**Finding the pressure that gives BaSc2SnO6 (R32) the change in volume per atom we want**

You wanted to know at which pressure BaSc2SnO6 (R32) has a change in volume per atom of -11.14 %, to within 0.40 %. I ran PET-OMat-S in UPET 0.3.1 at several settings to find out. For the setting itself, the options are limited to 4, 8, 12 and 16 GPa.

The run at 8 GPa came first, with -6.36 %. The value was above the target, so I added a run at 12 GPa to see the direction. That gave -8.79 %. A straight line through the last two runs reaches the target at about 15.9 GPa. The nearest setting available is 16 GPa, which gave -10.90 %. With that, the target of -11.14 % is met within the tolerance, and the search is done.

The table that follows lists the same runs again, in the order in which they were made.

\begin{tabular}{lr}
\hline
pressure (GPa) & change in volume (\%) \\
\hline
8 & -6.36 \\
12 & -8.79 \\
16 & -10.90 \\
\hline
\end{tabular}